Question: which of 12 crystals of space group R3m reaches a density of 4.2 g/cm³, to within 0.2 g/cm³? Candidates are run one after another with PBE in VASP. The candidates and their known values of mean atomic mass are listed below.

```
candidate,mean atomic mass (u)
Si5Ge2Pb,62
Bi3Sb5,154
Al2AsP,40
CoCu3N,53
In7Sb5As2,112
Al6GaAs7,54
Zr2Si3C5,33
MgZn3CdTe5,97
AlIn4As3N2,74
BeGeP2,36
GeTe,100
ScAl2InN4,34
```

Among crystals of space group R3m, a higher mean atomic mass has mostly gone with a higher density in earlier results, and the search uses that as a guide. A first calculation for In7Sb5As2 gives a density of 5.4 g/cm³. That is too high, so next comes a crystal with a lower mean atomic mass: AlIn4As3N2, at 74 u. It gives 5.5 g/cm³. That went the wrong way: AlIn4As3N2 is further from the target, which shows that the mean atomic mass doesn't decide everything. We carry on. Since that is too high, we pick Al2AsP, whose mean atomic mass is lower at 40 u. Its result is 3.0 g/cm³. Drawing a straight line through the last two points, the target should sit near a mean atomic mass of 56 u. Al6GaAs7 is nearest among those left, with 54 u, and comes out at 3.8 g/cm³. Going by a linear estimate through the last two results, the target needs a mean atomic mass of about 61 u. Next is Si5Ge2Pb, closest at 62 u, which gives 4.4 g/cm³. That fits, so the search stops with this crystal.